# Target minimum direct gap of Al2O3 (R-3c): scan in biaxial strain in the (0001) plane

For Al2O3 (R-3c), the biaxial strain in the (0001) plane is varied until the minimum direct gap is within 0.030 eV of 6.161 eV. All runs use PBEsol in SIESTA 5.4.2. The data set contains runs at -3, -2, -1 and 0 % and at no other settings.

At 0 %, the first calculation yields 5.931 eV.

Result of the first run, at an extreme setting: too low. Settings on one side are therefore excluded, and -1 % is run next. It gives 6.161 eV.

The result matches 6.161 eV within the tolerance. The search ends after two runs.